## The longitudinal speed of sound of crystals that contain oxygen and the search for a match

We want a crystal with a longitudinal speed of sound of 7.8 km/s, to within 0.2 km/s, from a list of 14 crystals that contain oxygen. The calculations, with PBEsol in Quantum ESPRESSO 7.5, go one candidate at a time. The table below gives the volume per atom for each candidate, taken from earlier calculations.

| candidate | structure | volume per atom (Å³) |
|---|---|---|
| LiBiO3 | R3c | 11.7 |
| SnO2 | I-42d | 21.9 |
| GeSnO4 | Cmmm | 10.8 |
| HfGeO4 | P2/c | 12.2 |
| CdTiO3 | R-3 | 11.7 |
| ZrSiO | P4/nmm | 13.0 |
| ScInO3 | R3c | 12.1 |
| Mg3CuO4 | Pm-3m | 9.3 |
| MgZrB2O6 | R-3 | 9.9 |
| Li2TaNbO6 | R-3 | 10.6 |
| KScO2 | R-3m | 13.4 |
| Na3AgO | Pm-3m | 19.5 |
| ZrSiO4 | I4_1/a | 9.8 |
| CaZnC2O6 | R-3 | 10.6 |

Among crystals that contain oxygen, a larger volume per atom has mostly gone together with a lower longitudinal speed of sound in earlier results, and the search makes use of this.

We start with SnO2. Its longitudinal speed of sound is 2.3 km/s. To bring the value up toward the target, we take Li2TaNbO6, with a smaller volume per atom of 10.6 Å³. Its result is 6.8 km/s. The last result lies below the target, which calls for a smaller volume per atom. The candidate Mg3CuO4, at 9.3 Å³, yields 8.4 km/s. Following a straight line through the latest pair of results gives a volume per atom of about 9.8 Å³. At 9.8 Å³, ZrSiO4 is the closest candidate left, and it gives 8.7 km/s. The result for ZrSiO4 moved away from the target, against the rule of thumb, so the volume per atom is not all that counts. The search goes on. To bring the value down toward the target, we take MgZrB2O6, with a larger volume per atom of 9.9 Å³. Its result is 7.9 km/s. The value now falls within the accepted range around the target, so this is the crystal the search was after.